# Matching a required effective electron mass among crystals of space group Amm2

The search is for a crystal among 13 crystals of space group Amm2 whose effective electron mass is 0.43 mₑ, within 0.03 mₑ. Candidates are calculated one at a time with PBEsol in VASP. The table below lists the band gap of each candidate, taken from calculations made earlier.

```
candidate	band gap (eV)
TaVSb2O10	1.3
AlIn3O4	1.2
CuAgC4N6	2.2
NaLiB2F8	8.1
Mg2CrWO8	2.6
KSn2BiO6	1.3
ZrGe2SnO6	1.5
RbKTa2O6	2.0
K2TiMoO6	0.5
HfGeO4	4.5
B8SbAsP6	0.9
NaLiTa2O6	2.5
Zn3CdS2O2	0.8
```

The choice of candidates rests on earlier results for crystals of space group Amm2: in these, a larger band gap usually comes with a larger effective electron mass.

First, Zn3CdS2O2 is calculated. Its effective electron mass comes out as 0.15 mₑ.

Since the value is too low, ZrGe2SnO6 is chosen next for its larger band gap of 1.5 eV. It yields 0.44 mₑ.

With this result the search is complete after two runs, and this crystal is the one sought.